### The elastic constant C12 as a search criterion across crystals of space group R-3m that contain fluorine

We look among 11 crystals of space group R-3m that contain fluorine for one with an elastic constant C12 of 5.7 GPa, within 1.0 GPa. The elastic constant C12 is calculated for one candidate at a time, with PET-OMat-S in UPET 0.3.1. For each candidate, the volume per atom is known from earlier calculations. The values are as follows.

\begin{tabular}{lr}
\hline
candidate & volume per atom (Å³) \\
\hline
Cs4MnNi3F12 & 16.9 \\
SrCoF6 & 12.8 \\
Cs2ZrZn3F12 & 17.9 \\
BaCoF6 & 14.3 \\
Cs4Ni3HgF12 & 17.9 \\
CaMnI2F2 & 34.5 \\
Cs2ZrFe3F12 & 18.5 \\
Cs2ZrNi3F12 & 17.1 \\
Rb4CrPtF12 & 18.7 \\
CaCoF6 & 11.9 \\
Cs4CrPtF12 & 21.7 \\
\hline
\end{tabular}

Earlier results for crystals of space group R-3m that contain fluorine show that a larger volume per atom mostly goes with a lower elastic constant C12. This guides the choice.

The first candidate is SrCoF6. Its elastic constant C12 comes out at 43.9 GPa.

Too high, so a crystal with a larger volume per atom is tried: Cs4CrPtF12, at 21.7 Å³, which gives 10.7 GPa.

Since the value is too high, we try CaMnI2F2. Its volume per atom of 34.5 Å³ is larger. The result is 5.2 GPa.

This crystal matches the target of 5.7 GPa. No further candidates are needed.